Searching among point defects in crystals that contain sulfur for a crystal with a set change in volume per atom

Which of 10 point defects in crystals that contain sulfur has a change in volume per atom of -1.8 %, within 0.2 %? I calculate the change in volume per atom with rev-vdW-DF2 in VASP, one candidate at a time.

The table gives the distance to the site's neighbours of each candidate, taken from earlier calculations.

```
candidate    crystal structure                                                             defect  mean distance to neighbours (Å)
ReMo3S8                   Pmm2                                                           6.25% As                            2.560
TaWSeS3                   P3m1                                          P-doped, cell of 36 atoms                            2.433
Mo2TeSe2S                 P3m1                                                           12.5% Br                            2.671
TaMo3S8                  P-6m2                                                            12.5% N                            2.043
Ga3In5Se5S3                 Cm                                                             10% Cd                            2.607
TaWS4                    P-6m2                                         La-doped, cell of 24 atoms                            2.690
ZrTiSeS3                  P3m1                                          I-doped, cell of 24 atoms                            2.841
Ti2SnS6                  P-31m                                         Bi-doped, cell of 27 atoms                            2.697
MoSeS                    P-6m2  P-doped, +2% biaxial strain in the (0001) plane, cell of 24 atoms                            2.401
Sn4SeS3                   Imm2                                         Bi-doped, cell of 24 atoms                            2.837
```

Among point defects in crystals that contain sulfur, a larger distance to the site's neighbours has mostly gone with a larger change in volume per atom in earlier results, and this guides my choice.

For Bi-doped Ti2SnS6, the first candidate, the change in volume per atom comes out as 3.8 %.

Too high, so I move to a smaller distance to the site's neighbours and pick P-doped MoSeS (2.401 Å). The result is -1.5 %.

The result is above the target. Next is TaMo3S8 with 12.5% N, with a smaller distance to the site's neighbours of 2.043 Å, which gives -4.3 %.

I did not find a suitable crystal. Based on the results and the guiding rule, the target of -1.8 % calls for a distance to the site's neighbours between 2.043 Å and 2.401 Å, and the candidates not yet computed all lie outside that range. Over three runs, the closest result was for P-doped MoSeS, with -1.5 %.